Biaxial strain in the (0001) plane as a means of fixing the in-plane stress of SiC (P6_3mc)

Aim: to find the biaxial strain in the (0001) plane at which the in-plane stress of SiC (P6_3mc) reaches 10.8 GPa, within 1.0 GPa. Method: Tersoff calculations in LAMMPS 22 Jul 2025. The protocol allows calculations at -2, -1, +1 and +2 % and at no intermediate or further settings.

Starting at -1 %, the calculation yields -6.2 GPa. At this stage the result is too low, and more stretching needs more tensile stress. Setting +2 % is therefore run next. It gives 11.0 GPa.

That lies within the tolerance, and no further runs are needed. By interpolation between the runs, the setting for exactly 10.8 GPa is about +1.97 %.